The question is which of 16 crystals of three elements reaches a band gap of 2.008 eV, with a tolerance of 0.200 eV. vdW-DF2 calculations in SIESTA test one candidate at a time. The structures used here had earlier been relaxed with PBEsol. The known mean atomic masses of the candidates are listed below.

```
candidate          mean atomic mass (u)
Si3Pb3N8 (P-6)                    58.42
ZnSiO3 (Imm2)                     28.29
ZnFe2Ni3 (P4/mmm)                 58.86
HfPtSi (Pnma)                    133.89
Si2CO6 (C222)                     18.24
HfAuGe (I4/mmm)                  149.36
Pb2SeS (Pmm2)                    131.36
Ga2HgSn (Cm)                     114.69
CoNiRu (P2_1/m)                   72.90
TiSi2O6 (C222)                    22.23
KBeN (Cmce)                       20.71
Rb4GeS4 (P-43m)                   60.30
Hf2TiO6 (P-3m1)                   55.65
ZrCo2Si2 (I4/mmm)                 53.05
LaCuO2 (R-3m)                     58.61
Al2HgSn (Cm)                      93.32
```

Earlier results for crystals of three elements link mean atomic mass and band gap: where the mean atomic mass is higher, the band gap is mostly smaller. This rule guides the search.

Calculated first, Ga2HgSn gives a band gap of 0.000 eV. Since the value is too low, Rb4GeS4 follows, with its lower mean atomic mass of 60.30 u. The result is 2.068 eV. Its result matches the target of 2.008 eV within the tolerance, and the search stops after two runs.